The question here is the biaxial strain in the (0001) plane at which the strain normal to the plane of NiAgAsCl (R3m) comes to 0.421 %, within 0.090 %. It is answered by calculations with PET-MAD-S 1.6 in UPET 0.3.1. Calculations can be done at -1.5, -0.75, +0.75 and +1.5 % and at no other setting.

The search begins at -1.5 %, with a result of 0.877 %. It is known that a crystal that is stretched in a plane usually gets thinner across it. With the current value too high, the search continues at -0.75 %, which yields 0.440 %. This is within the tolerance, and the search ends.